Calculations with AM05, run in VASP, are used to locate the strain along [0001] under uniaxial stress at which the density of Si5Ge6Pb (P3m1) comes to 4.70 g/cm³, with a tolerance of 0.01 g/cm³. Calculations are available at -2, -1, 0, +1 and +2 % and at no other settings.

We begin at 0 %, where the calculation yields 4.72 g/cm³. It is known that stretching a crystal usually lowers its density. Given a value that is too high, the search turns to +2 %, where the result is 4.67 g/cm³. A linear estimate from the last two results puts the target near +0.8 %. The closest setting that can be used is +1 %, where the result is 4.69 g/cm³. That is close enough to the target of 4.70 g/cm³, so no further run is needed.